**The pressure at which La3Al2FeO9 (P4/mmm) reaches a target lattice parameter c**

The question is which pressure gives La3Al2FeO9 (P4/mmm) a lattice parameter c of 11.27 Å, within 0.01 Å. It is answered by calculations with PBEsol, carried out in GPAW 26.7.0. Calculations are available only at the following settings: 0, 4, 8 and 12 GPa.

Starting at 0 GPa, the result is 11.41 Å. The next run uses 4 GPa and gives 11.34 Å. This choice follows from the value so far being too high, since pressure usually shortens the lattice parameters. Drawing a straight line through the last two results gives about 8.0 GPa for the target. The run is made at 8 GPa, the nearest available setting, and yields 11.27 Å. This value is acceptable, being within the tolerance, and the search concludes with three runs in all.

For reference, the runs described above are tabulated here in the order in which they were performed.

\begin{tabular}{lr}
\hline
pressure (GPa) & c (Å) \\
\hline
0 & 11.41 \\
4 & 11.34 \\
8 & 11.27 \\
\hline
\end{tabular}